### Search for a target electron affinity among films that contain indium

Using PBEsol in GPAW, the electron affinity of 10 films that contain indium is calculated one candidate at a time until one lies within 0.03 eV of 3.93 eV. The following table gives each candidate with its band gap, taken from earlier calculations.

| candidate | crystal structure | film | band gap (eV) |
|---|---|---|---|
| InI(001) | – | 12 Å, In at the surface | 1.4 |
| GaInAs2(11-20) | R3m | 6.2 Å | 0.3 |
| InAgSeS(11-20) | R3m | 3.8 Å | 2.5 |
| InSb(110) | zinc blende | 9.2 Å | 0.7 |
| GaInP2(100) | Pmn2_1 | 10.0 Å | 1.1 |
| AlInBiP(11-20) | R3m | 8.6 Å | 0.8 |
| Ga5InAs6(010) | Cm | 18.2 Å | 0.7 |
| AlInSbP(11-20) | P3m1 | 4.2 Å | 1.7 |
| LiInS2(11-20) | R3m | 5.6 Å | 2.2 |
| In5Sb3P2(110) | – | 12 Å, P at the surface | 0.3 |

The choice is guided by earlier results for films that contain indium, in which a larger band gap mostly coincides with a smaller electron affinity.

Starting with InAgSeS(11-20), the result is 3.58 eV.

Below the target, the search moves to a smaller band gap and takes InI(001) (1.4 eV). This gives 3.69 eV.

Being below the target, this calls for a smaller band gap. AlInBiP(11-20), at 0.8 eV, gives 3.92 eV.

The crystal matches the target value 3.93 eV within the tolerance, which ends the search.